Selection of crystals that contain barium by maximum instantaneous d-shell moment

Calculations with PBEsol+DMFT in w2dynamics are made, one candidate after another, to find which of 15 crystals that contain barium reaches a maximum instantaneous d-shell moment of 1.79 μB within 0.20 μB. Structural relaxation preceded these calculations and was carried out with r2SCAN. The DMFT results are for the paramagnetic state at 600 K.

Earlier calculations provide the maximum lasting d-shell moment for every candidate. These values are given in the following table.

```
candidate	max. lasting moment of a d shell (μB)
BaSr2Fe3O9 (P-3m1)	3.759
BaSrHfNbO6 (F-43m)	0.370
BaNiIr2 (R3m)	0.172
Ba2TaFeO6 (P4/mmm)	4.646
Ba2Fe2Se2Br2O (I4/mmm)	3.863
Ba2TaFeO6 (Fm-3m)	4.717
BaZn2Ni (R3m)	0.040
BaNi2As2 (I4/mmm)	0.075
Ba2WMoO6 (Fm-3m)	1.681
KBaV2O6 (Fm-3m)	0.177
BaCr3O4 (Cmmm)	3.850
Ba2LiRuO6 (Fm-3m)	0.433
Ba2HfNbO6 (R-3m)	0.313
BaMo2O6 (P-31m)	0.604
BaPdSe3 (P6_3/mmc)	0.000
```

For crystals that contain barium, previous results indicate that the maximum instantaneous d-shell moment is mostly larger where the maximum lasting d-shell moment is larger. The choice of the next candidate is based on this trend. For Ba2TaFeO6 (Fm-3m), the first candidate, the calculation yields 4.74 μB. A smaller maximum lasting d-shell moment is called for, as the last value was too high. For BaMo2O6, with a maximum lasting d-shell moment of 0.604 μB, the calculation gives 1.66 μB. Since this result is within the tolerance, the crystal in question is the one looked for.